### Tuning the minimum direct gap of Pb4Bi4Te5Se5 (Pm) by biaxial strain in the (001) plane

Pb4Bi4Te5Se5 (Pm), minimum direct gap. Want 0.883 eV, within 0.007 eV. Will scan biaxial strain in the (001) plane. HSE06@PBE calculations in GPAW. Geometry came from an earlier relaxation with r2SCAN+rVV10, not with the method used here. Settings are limited to 0, +0.8, +1.6 and +2.4 %. Other values cannot be run.

At +1.6 % the value is 0.940 eV. Too high. Probe at 0 % to find the direction. It gives 1.025 eV. By a straight line through the last two points, the target lies at about +2.67 %. The run at +2.4 %, the closest setting available, gives 0.887 eV. Close enough to 0.883 eV. Search done after three runs.